Finding the biaxial strain in the (001) plane at which Zn5CdSe3S3 (Cm) has the volume per atom we want

Here is the question. At which biaxial strain in the (001) plane does the volume per atom of Zn5CdSe3S3 (Cm) reach 22.867 Å³, within 0.020 Å³? We answer it with SevenNet-0 calculations in SevenNet. Nothing between the listed points is computed. The available settings are -1.5, -1, -0.5 and 0 %.

First try: −1 %. That gives 22.642 Å³.

The value came out too low. What we know is that stretching a crystal usually gives it more volume. So 0 % is the sensible next step. It gives 22.863 Å³.

This is close enough to 22.867 Å³. We are done, after two runs.